Which biaxial strain in the (001) plane brings the volume per atom of HfTi2WO8 (Pmmm) to 11.834 Å³, within 0.020 Å³? PET-OMat-S calculations in UPET 0.3.1 are made at several settings to find out. The available settings are limited to 0, +0.8, +1.6 and +2.4 %.

Starting at 0 % gives a value of 11.680 Å³. So far the value was too low. The next setting, +1.6 %, lies on the side indicated by the fact that stretching a crystal usually gives it more volume. Its result was 11.967 Å³. By a straight line through the two latest values, the target lies at about +0.86 %. At +0.8 %, the nearest setting, the result is 11.824 Å³. The value is close enough to the target, so no further run is needed. The search took three runs.